## Finding the biaxial strain in the (100) plane that gives SnO2 (rutile) the wanted maximum zone-centre phonon frequency without LO shift

This search looks for the biaxial strain in the (100) plane that gives SnO2 (rutile) a maximum zone-centre phonon frequency without LO shift of 721.1 cm⁻¹, within 0.8 cm⁻¹. All runs use PBEsol in VASP 6.6.1. Runs can only be done at the following settings: -0.75, 0, +0.75 and +1.5 %.

Our first run is at 0 %, with a result of 733.5 cm⁻¹. That is too high, and from one run we cannot tell which way to go, so the second run is at +1.5 %. It gives 721.2 cm⁻¹. That lands within the tolerance, so we are done after two runs.